We search 15 crystals that contain germanium for one with a band gap of 5.181 eV (to within 0.200 eV), calculating candidates one by one with GLLB-SC in GPAW 26.7.0. We used structures previously relaxed at the r2SCAN level.

Each candidate's mean atomic mass is already available, as shown below.

| candidate | mean atomic mass (u) |
|---|---|
| ZrGeSn2Se4S4 (C2) | 70.45 |
| Hf2GeN4 (Imma) | 69.38 |
| Ge2As2Te3S2 (Cm) | 82.45 |
| HfSi2GeO8 (P3m1) | 36.27 |
| Si3Ge3N8 (P-6) | 29.59 |
| Zr2SiGeO8 (Cm) | 34.26 |
| MgCdGeSnO6 (R3) | 42.40 |
| Si4GeSn (C222_1) | 50.61 |
| Ge2SiN4 (Cc) | 32.77 |
| SiGe5 (Imm2) | 65.21 |
| MgGeP2 (I-42d) | 39.72 |
| GeTe (P6_3/mmc) | 100.11 |
| SiGe3O8 (P2) | 31.16 |
| Si8Ge7C (C2) | 46.57 |
| ZnGeN2 (R-3m) | 41.51 |

Since earlier results for crystals that contain germanium mostly pair a higher mean atomic mass with a smaller band gap, we choose candidates accordingly.

Starting with ZrGeSn2Se4S4, we obtain a band gap of 2.673 eV.

The result is below the target. Next is MgCdGeSnO6, with a lower mean atomic mass of 42.40 u, giving 3.556 eV.

The value is too low, and Si3Ge3N8, having a lower mean atomic mass of 29.59 u, is therefore examined. It gives 5.184 eV.

This crystal fits the search, and no further candidates need to be checked.